At which biaxial strain in the (10-10) plane does the in-plane stress of Zr3Hf2C5 (R-3m) reach 2.29 GPa, within 0.50 GPa? Calculations with PBE in VASP answer this. The available runs use -1, -0.5, +0.5 and +1 %, and nothing lies in between.

The search begins at -0.5 %, which gives -2.60 GPa.

At this point the value is too low. The next run uses +1 %, because more stretching needs more tensile stress, and it gives 4.93 GPa.

A linear estimate gives about +0.47 %. Since +0.5 % is the nearest available setting, we run it and get 2.51 GPa.

The search ends here, since the result matches 2.29 GPa within the tolerance.